Among 10 crystals of space group P4/nmm, one with a maximum zone-centre phonon frequency without LO shift of 393.85 cm⁻¹, within 20.00 cm⁻¹, is sought. Candidates are calculated one at a time with SevenNet-0+D3(BJ) in SevenNet. The volume per atom of each candidate, known from earlier calculations, is listed below.

| candidate | volume per atom (Å³) |
|---|---|
| RbKS | 32.979 |
| SrZnNF | 14.023 |
| CsRbS | 39.019 |
| SrIF | 26.602 |
| BaPbF4 | 17.671 |
| SrPbF4 | 16.413 |
| LiInO2 | 11.731 |
| KCdSb | 31.209 |
| CaPbF4 | 15.639 |
| AgI | 29.596 |

Since earlier results for crystals of space group P4/nmm mostly pair a larger volume per atom with a lower maximum zone-centre phonon frequency without LO shift, the search is steered accordingly.

For AgI, the first candidate, the maximum zone-centre phonon frequency without LO shift comes out as 120.61 cm⁻¹. This result is too low, so a crystal with a smaller volume per atom is taken next: SrPbF4, with a volume per atom of 16.413 Å³. It gives 420.22 cm⁻¹. A linear estimate from the last two results places the target near a volume per atom of 17.573 Å³. The closest remaining candidate is BaPbF4 (17.671 Å³), which gives 396.85 cm⁻¹. This is the crystal in question, and no further candidates need be examined.